# Determination of the share of Pt replaced by Pd at which PtS (P4_2/mmc) attains a given mean nearest-neighbour distance

For PtS (P4_2/mmc), the mean nearest-neighbour distance depends on the share of Pt replaced by Pd. The aim is to find the setting that gives 2.3398 Å within a tolerance of 0.0002 Å, and MACE-MPA-0 calculations in MACE are used for this. Only a limited set of settings is available for the calculations, namely 0, 25, 50, 75 and 100 %.

The search is begun at 75 %, where 2.3487 Å is found. As the result lies too high and one run gives no direction, a second calculation is carried out at 25 %. It yields 2.3401 Å. As the previous step was correct in direction but short of the target, the next run is made at 0 %, giving 2.3393 Å. The target of 2.3398 Å cannot be met with the available settings. It falls between the results for the adjacent settings 0 % and 25 %, neither of which is close enough. The setting 25 % is the nearest, with 2.3401 Å. By straight-line interpolation, the target would be reached at about 16 %.